Question: at which pressure does the mean nearest-neighbour distance of InTe (rock salt) reach 3.11 Å, within 0.01 Å? Calculations with PBE+D3 in GPAW answer it. Runs are possible only at 0, 1.5, 3, 4.5 and 6 GPa.

Starting at 3 GPa, the calculation returns 3.05 Å. The current result is too low. It is known that pressure usually brings the atoms closer together. This points to 1.5 GPa, which gives 3.08 Å.

A straight line through the last two runs reaches the target near 0.0 GPa. The nearest available setting is 0 GPa, which gives 3.11 Å. The value falls within the tolerance. No further run is needed.